### Strain along [100] under uniaxial stress required for a given volume per atom in TiO2 (P4_2/mnm)

The aim is the strain along [100] under uniaxial stress giving TiO2 (P4_2/mnm) a volume per atom of 10.144 Å³, within 0.005 Å³, found by Buckingham calculations in LAMMPS 22 Jul 2025. Results are available solely for -2, -1, 0, +1 and +2 %.

A first calculation at +2 % yields 10.166 Å³. The result is too high, and because stretching a crystal usually gives it more volume, the correction points toward +1 %. The run there gives 10.144 Å³. The result matches the target of 10.144 Å³ within the tolerance, so the search ends after two runs.